Suppose we need a crystal with an effective hole mass of 1.994 mₑ, within 0.070 mₑ, and we have 9 crystals of space group C2 to choose from. The effective hole mass is calculated with PBEsol in Quantum ESPRESSO 7.5, one candidate at a time. We can draw on earlier calculations here, since they give the band gap of every candidate. The table that follows summarizes them.

| candidate | band gap (eV) |
|---|---|
| Al5Ga2As7 | 1.349 |
| YScSi2O7 | 4.756 |
| AuAsP2S7 | 0.876 |
| Al2Ga2P3Cl3 | 1.068 |
| AuAsP2Se7 | 0.416 |
| Zr3Ge3N8 | 1.514 |
| Cs3RbO4 | 1.728 |
| SiSnSe4 | 0.950 |
| AlIn4SbAs2P2 | 0.329 |

A helpful pattern comes from earlier results for crystals of space group C2: when the band gap is larger, the effective hole mass is mostly larger too. We use this to decide where to look. To get started, we calculate Zr3Ge3N8 and obtain 0.928 mₑ. To bring the value up toward the target, we pick a crystal with a larger band gap, namely Cs3RbO4 with 1.728 eV. It yields 1.630 mₑ. Since the result is too low, the next candidate should have a larger band gap. YScSi2O7, at 4.756 eV, gives 2.326 mₑ. This is where the search finishes, and it finishes without finding the crystal we wanted. From what we have learned so far, and following the rule behind the search, its band gap ought to fall between 1.728 eV and 4.756 eV. None of the remaining candidates has a band gap in that interval, so no further runs are needed. For reference, the best result came from YScSi2O7, at 2.326 mₑ.